This part asks at which pressure the lattice parameter c of RhIrO4 (Cmmm) comes to 3.0895 Å, with a tolerance of 0.0010 Å. To answer this, calculations were run with PBEsol in the unnamed code. Calculations can only be carried out at the following settings: 0, 4, 8, 12 and 16 GPa.

A first run is made at 8 GPa, and it gives 3.1027 Å.

At this stage the value is too high. Since pressure usually shortens the lattice parameters, the search moved to 16 GPa, and the calculation there gave 3.0901 Å.

With this value inside the tolerance, the search is finished.